We search 12 films with (100) faces that contain nitrogen for an ionisation energy of 5.095 eV, within 0.100 eV, calculating one candidate after another with PBEsol as implemented in GPAW. Earlier calculations give the band gap of each candidate, as listed below.

```
candidate       crystal structure                     film  band gap (eV)
MgSiN2(100)                Pna2_1                    7.9 Å           2.23
AlBN2(100)                 Pmn2_1                   12.7 Å           2.82
SiGeN2O(100)                 P2_1                   19.2 Å           2.99
Sc3InN4(100)               I4/mmm                    4.5 Å           1.38
LuYSc3N5(100)                   –  10 Å, Lu at the surface           0.25
CsLaCdN2(100)              Cmc2_1                    3.7 Å           0.66
CsCNO(100)                   Pnma                   11.7 Å           4.40
ScInN2(100)                  C2/m                    6.9 Å           1.34
YSc2InN4(100)              I4/mmm                   11.6 Å           0.91
InAlN2(100)                Pna2_1                    8.6 Å           1.06
Mg2SiSnN4(100)                I-4                   11.8 Å           0.19
In4SbPN2(100)                   –   8 Å, Sb at the surface           0.98
```

Looking at earlier results for films with (100) faces that contain nitrogen, a larger band gap usually comes with a higher ionisation energy. The search makes use of this.

Starting with SiGeN2O(100), the calculation gives 6.850 eV. That is too high, so we turn to a crystal with a smaller band gap: InAlN2(100), whose band gap is 1.06 eV. It gives 5.392 eV. The last two results, joined by a straight line, suggest a band gap of about 0.67 eV. The closest remaining match is CsLaCdN2(100), with 0.66 eV, giving 2.045 eV. From a linear estimate based on the last two results, the target lies at a band gap of about 1.02 eV. Among those left, In4SbPN2(100) is nearest (0.98 eV) and gives 5.072 eV. It therefore matches the target of 5.095 eV, and the search is complete.